Bulk modulus screening across crystals of space group C222

Target: bulk modulus equal to 167 GPa within 4 GPa, among 10 crystals of space group C222. Method PBE, code unnamed, one candidate per run.

Known formation energies from earlier calculations, per candidate:

| candidate | formation energy (eV/atom) |
|---|---|
| WMo2Sn6 | 0.301 |
| TiSn3O8 | −1.914 |
| TaNb2Ge6 | −0.307 |
| In6AsP5 | −0.240 |
| ZrHfGe2O8 | −2.421 |
| NiAuSn8 | −0.088 |
| Ta2NbGe6 | −0.264 |
| W2MoSn6 | 0.409 |
| ZrHfSi2O8 | −2.838 |
| Zr3GeO8 | −2.901 |

Previous results for crystals of space group C222 say that a higher formation energy mostly means a lower bulk modulus, at least within this group. The search relies on that. I started with WMo2Sn6. Result: 125 GPa. Too low. Moving to a lower formation energy, I ran TaNb2Ge6 (formation energy −0.307 eV/atom) and got 146 GPa. Too low, so next a crystal with a lower formation energy: TiSn3O8 (−1.914 eV/atom), which gives 151 GPa. That is below target. Next is ZrHfGe2O8, with a lower formation energy of −2.421 eV/atom. Result: 168 GPa. This crystal meets the target within the tolerance. Total: four runs.